Our question concerns TiSe2 (CdI2 type): what pressure brings its lattice parameter c to 5.86 Å, give or take 0.01 Å? To find out, we run PBE+D3(BJ) calculations in VASP 6.6.1. You are limited to the settings 0, 1.5, 3 and 4.5 GPa, and no runs can be made at values in between.

At 4.5 GPa, where we start, the calculation gives 5.65 Å. Since the value is too low and pressure usually shortens the lattice parameters, there is no need to test settings on the other side. The next run, at 1.5 GPa, produces 5.77 Å. Fitting a straight line through the last two runs, we expect the target at about -0.8 GPa, so the next run is at 0 GPa, the nearest possible setting. It gives 5.86 Å. The result is within the accepted tolerance, so we can stop.

For reference, all of these runs are collected in the following table in the order they were made.

```json
[
  {"pressure (GPa)": 4.5, "c (Å)": 5.65},
  {"pressure (GPa)": 1.5, "c (Å)": 5.77},
  {"pressure (GPa)": 0, "c (Å)": 5.86}
]
```